## Determination of the strain along [010] under uniaxial stress that yields a target volume per atom in VPt (Pmma)

This section determines the strain along [010] under uniaxial stress at which the volume per atom of VPt (Pmma) equals 13.655 Å³ to within 0.010 Å³, using PBEsol calculations in the unnamed plane-wave code. The set of settings at which runs are possible is limited to -1.6, -0.8, 0, +0.8 and +1.6 %.

The search begins at +1.6 %, where the value is 13.911 Å³. The current value is too high. It is known that stretching a crystal usually gives it more volume. The search therefore moves to +0.8 %, which yields 13.848 Å³.

The straight line through the two most recent results meets the target at roughly -1.65 %. At -1.6 %, the nearest setting that can be used, the calculation gives 13.659 Å³. The target, 13.655 Å³, is thus reached within the tolerance after three runs.